Finding a target density of states near the Fermi level among crystals that contain niobium

I am searching 10 crystals that contain niobium for a density of states near the Fermi level of 0.478 states/eV per atom, within 0.010 states/eV per atom, calculating one candidate at a time with AM05 in Elk. The crystal structures had been relaxed with r2SCAN before these calculations.

The mean atomic mass is already known for every candidate and is listed below.

```
candidate                   mean atomic mass (u)
NbB2 (P6/mmm)                              38.18
NbMo (Cmmm)                                94.43
NbMo (Imm2)                                94.43
NbPtRu2 (P4/mmm)                          122.53
NbPtRh2 (P4/mmm)                          123.45
CsNbSe3 (cubic perovskite)                 92.55
NbS (NiAs type)                            62.48
NbCu2Pt (P4/mmm)                          103.77
NbAl (Cmmm)                                59.94
NbMoSi2Ge2 (F222)                          65.05
```

Among crystals that contain niobium, a higher mean atomic mass has mostly gone with a higher density of states near the Fermi level in earlier results, so I let that guide the choice.

1. I started with NbMoSi2Ge2 and got 0.457 states/eV per atom.
2. To bring the value up I chose CsNbSe3, whose mean atomic mass of 92.55 u is higher. Its result is 0.477 states/eV per atom.

That matches 0.478 states/eV per atom within tolerance, so I have my crystal.